Screening crystals that contain arsenic for a specified effective electron mass

A crystal with an effective electron mass of 0.314 mₑ, within 0.010 mₑ, was sought among 13 crystals that contain arsenic. The effective electron mass was calculated for one candidate after another with r2SCAN+rVV10 in the unnamed code.

The band gap of each candidate is known from earlier calculations and is listed below.

| candidate | structure | band gap (eV) |
|---|---|---|
| RbPb2AsBr2 | P-6m2 | 0.43 |
| Al2GaSbAs2 | P3m1 | 0.31 |
| As2Te2Se | R-3m | 0.60 |
| In3As2P | Imm2 | 0.41 |
| In4SbAsP2 | I-42m | 0.36 |
| ZnInAsTe | R3m | 0.66 |
| AlGa2SbAs2 | Pm | 0.66 |
| Ba2TaAsO6 | Fm-3m | 2.55 |
| Al2AsP | P3m1 | 1.63 |
| SnAsBr | P3m1 | 0.51 |
| As4Te3S3 | R3m | 0.32 |
| Al4SbAsP2 | I-42m | 1.20 |
| Al3As2P | P3m1 | 1.68 |

For crystals that contain arsenic, a larger band gap has been found in earlier results to go mostly with a larger effective electron mass. The choice was guided by this.

The first calculation was done for In4SbAsP2 and gave an effective electron mass of 0.032 mₑ. Too low a result was obtained, and the next candidate, Al4SbAsP2, was picked for its larger band gap of 1.20 eV. Its result is 0.275 mₑ. Too low, so the search moved to a larger band gap, choosing Al3As2P at 1.68 eV. It gave 0.320 mₑ. The target of 0.314 mₑ is met within the tolerance, so this crystal is the one that was sought.